**Screening crystals of four elements by minimum direct gap**

PBE+rVV10L calculations in VASP, one candidate at a time, are used to find which of 13 crystals of four elements has a minimum direct gap of 0.980 eV to within 0.090 eV. The crystal structures had been relaxed with PBEsol before these calculations.

Already available for all candidates is the mean atomic mass:

```
candidate,structure,mean atomic mass (u)
TaNbCu6Se8,P-42m,80.43
BaCdBiF,P4/nmm,119.43
Ti2SiPbO6,P4/mmm,42.70
SrCaPt3O8,R3m,64.69
Na2ScInF6,Fm-3m,31.97
Zn4TeSe2S,Pm,72.39
ScGa2InO6,P-3m1,39.52
LuNbPb2O6,Fm-3m,77.83
In2SiGeO7,Cm,40.21
Na2ScAuF6,Fm-3m,40.19
AlGa2SbAs2,Imm2,73.01
Cd5HgSe3S3,P3m1,91.31
InCuSn2P4,I-4,67.46
```

In earlier results for crystals of four elements, mean atomic mass and minimum direct gap mostly move in opposite directions: a higher mean atomic mass goes with a smaller minimum direct gap. The next candidate is chosen on that basis.

The first candidate is Cd5HgSe3S3. Its minimum direct gap comes out as 0.187 eV. Below target. Next is Zn4TeSe2S, with a lower mean atomic mass of 72.39 u: 0.947 eV. The result is close enough to 0.980 eV, and the search ends with this crystal.